The aim was to find which of 14 point defects in crystals that contain aluminium had a substitution energy of 1.55 eV, within 0.20 eV. The substitution energy was calculated with PBEsol in the unnamed plane-wave code, one candidate at a time. Before the search, the change in volume per atom of each candidate was known from earlier calculations. The values were these.

```
candidate   crystal structure                                                                defect  change in volume (%)
AlIn3N4                 P-43m                                            Cd-doped, cell of 32 atoms                  2.66
MnAlCo2               Heusler                                            Cu-doped, cell of 32 atoms                  0.14
Al2Ga4As5N                 Pm                                            Sn-doped, cell of 24 atoms                  2.41
AlGa2As3                 Imm2  Sn-doped, +0.75% biaxial strain in the (001) plane, cell of 30 atoms                  1.29
AlPt                    P2_13                                            Ag-doped, cell of 32 atoms                  0.61
AlSb              zinc blende                                             P-doped, cell of 32 atoms                 -2.20
NbAlCo2               Heusler                                            Ga-doped, cell of 32 atoms                 -0.06
TiAlCu2               Heusler                                            Zn-doped, cell of 32 atoms                 -0.35
TaAlCoRu                 P4mm                                            Ni-doped, cell of 32 atoms                 -0.62
Mn2AlB2                  Cmmm                                            Co-doped, cell of 25 atoms                  0.11
AlHO2                    Pa-3                                             P-doped, cell of 32 atoms                 12.16
Ga3AlAs4                P-4m2     Fe-doped, +1% biaxial strain in the (001) plane, cell of 32 atoms                 -0.24
Ti4TaAl2C3                R3m                                            Cl-doped, cell of 40 atoms                  1.15
Al2WMo5                 P-4m2                                            Mn-doped, cell of 32 atoms                 -0.99
```

Since earlier results for point defects in crystals that contain aluminium had mostly paired a larger change in volume per atom with a higher substitution energy, this relation was used to pick the next candidate.

The first candidate was P-doped AlSb, with a substitution energy of -0.60 eV. The result fell short of the target, and Ag-doped AlPt, whose change in volume per atom was 0.61 %, was chosen for its larger change in volume per atom. It gave 1.55 eV. This was the crystal that had been looked for, and the search ended.